At which pressure does the bulk modulus of HfSiO4 (I4_1/amd) come to 236.62 GPa, within 3.00 GPa? The search answers this with PBEsol calculations in Quantum ESPRESSO 7.5. Calculations are available only at 0, 3, 6 and 12 GPa.

The first run is at 0 GPa. It gives 230.99 GPa. The first run used an extreme setting. Its value was too low. Only settings on one side remain. The next run uses 6 GPa. It gives 258.96 GPa. The results at 0 GPa and 6 GPa bracket the target. A run at 3 GPa lies between them. It yields 245.15 GPa. Between 0 GPa and 3 GPa there is no further setting. Their results enclose the target of 236.62 GPa. Neither lies within the tolerance. 0 GPa is closest, with 230.99 GPa. The target would be reached at about 1.2 GPa on a straight line.